# Locating a chosen estimated Vickers hardness among crystals of space group P-4m2 that contain arsenic

We screen 9 crystals of space group P-4m2 that contain arsenic for an estimated Vickers hardness of 4.3 GPa, with a tolerance of 0.1 GPa. Each calculation uses PET-OMat-S in UPET 0.3.1 and treats a single candidate.

Previous calculations provide the formation energy for all candidates. The table below collects them.

| candidate | formation energy (eV/atom) |
|---|---|
| GaAlAs2 | −0.4053 |
| In2AsP | −0.2263 |
| Al3GaSb2As2 | −0.2829 |
| In2SbAs | −0.1577 |
| Al2AsP | −0.5482 |
| GaInAs2 | −0.2642 |
| InBAs2 | 0.1878 |
| Ga2AsP | −0.3679 |
| Ga2In4Sb3As3 | −0.1609 |

Earlier results for crystals of space group P-4m2 that contain arsenic show that a higher formation energy mostly goes with a lower estimated Vickers hardness. This trend guides the choice of candidates.

The first candidate is Al3GaSb2As2. Its estimated Vickers hardness comes out as 4.9 GPa. The value lies above the target, so we move to a higher formation energy. Ga2In4Sb3As3 has −0.1609 eV/atom and gives 3.5 GPa. A linear estimate from the last two results suggests a formation energy near −0.2306 eV/atom. The closest remaining candidate is In2AsP, with −0.2263 eV/atom. Its result is 4.3 GPa. The target, 4.3 GPa, is thus met by this crystal. In total the search took three runs.